The task is to find, among 10 crystals that contain scandium, one with a maximum zone-centre phonon frequency without LO shift within 20.00 cm⁻¹ of 199.71 cm⁻¹. Each candidate requires a separate MACE-MPA-0 calculation in MACE. The table lists the mean nearest-neighbour distance of each candidate as obtained in earlier calculations.

```
candidate   structure  mean nearest-neighbour distance (Å)
Sr4ScNbSe8       C2/m                                2.735
Y6ScAlN8         P2/m                                2.359
Sc2BN3           P3m1                                1.834
Y2Sc5N7          Immm                                2.279
ScPt2W           Amm2                                2.681
Mg2ScCuS4       I-42m                                2.402
MgSc2C2         P-6m2                                2.178
LaScO3           C2/c                                2.155
KScCo2O6       P4/mmm                                2.013
LaSc2AlO6       P-3m1                                2.103
```

Earlier results for crystals that contain scandium show that those with a larger mean nearest-neighbour distance mostly have a lower maximum zone-centre phonon frequency without LO shift. This guides the choice of the next candidate.

Starting with KScCo2O6, the calculated maximum zone-centre phonon frequency without LO shift is 614.03 cm⁻¹. The result exceeds the target. The next candidate has a larger mean nearest-neighbour distance: Mg2ScCuS4 (2.402 Å), giving 328.20 cm⁻¹. A linear estimate gives about 2.577 Å for the mean nearest-neighbour distance required. Among the candidates not yet calculated, ScPt2W is closest at 2.681 Å. Its result is 199.90 cm⁻¹. With this result the crystal matches the target of 199.71 cm⁻¹ within the tolerance, and the search stops.